Crystals of three elements screened for a target band gap

The goal is a band gap of 4.0 eV, within 0.2 eV, and the candidates are 10 crystals of three elements. Calculations with PBE+D3 in CP2K are done for one candidate at a time. For each candidate, the formation energy has been calculated before. These values are collected in the table below.

| candidate | structure | formation energy (eV/atom) |
|---|---|---|
| Si3As2O9 | P6_3/m | −2.09 |
| LiAlCl4 | P-4m2 | −1.45 |
| AlBP2 | P1 | −0.31 |
| AsHS3 | R-3 | 0.21 |
| BaAu2O4 | I4_1/a | −1.14 |
| MgZnCl4 | C2/m | −1.56 |
| ZnAlC | half-Heusler | 0.81 |
| InSeBr | Pnma | −0.74 |
| AlGa2P3 | P3m1 | −0.55 |
| SrAu2O4 | I4_1/a | −1.19 |

Among crystals of three elements, a higher formation energy has mostly gone together with a smaller band gap in earlier results, and the search uses this to choose the next candidate. Starting with SrAu2O4, the calculated band gap is 1.5 eV. That is too low. A candidate with a lower formation energy is needed, so Si3As2O9 (−2.09 eV/atom) comes next and gives 4.7 eV. A straight line through the last two results puts the target at a formation energy of about −1.89 eV/atom. Of the candidates left, MgZnCl4 comes nearest, at −1.56 eV/atom, and it gives 4.3 eV. Since the value is too high, the next choice is LiAlCl4, with a higher formation energy of −1.45 eV/atom. The result is 1.6 eV. Summary of the search: no match was found. The formation energy of the wanted crystal is expected to lie between −1.56 eV/atom and −1.45 eV/atom, based on the values obtained so far and the selection rule. The untried candidates all fall outside this range. The closest computed value is 4.3 eV, for MgZnCl4.